At which biaxial strain in the (001) plane does the strain normal to the plane of FeNi (Pmmn) reach -0.89 %, within 0.20 %? Calculations with PET-OMat-S in UPET 0.3.1 answer this. Runs are available only at -2, -1, +1 and +2 %.

The first run, at -1 %, gives 0.84 %. It is known that a crystal that is stretched in a plane usually gets thinner across it. The value so far being too high, +2 % was chosen next and gave -1.46 %.

A straight line through the last two runs reaches the target at about +1.3 %. The nearest available setting, +1 %, gives -0.76 %. This meets the target of -0.89 % within the tolerance, and the search stops after three runs.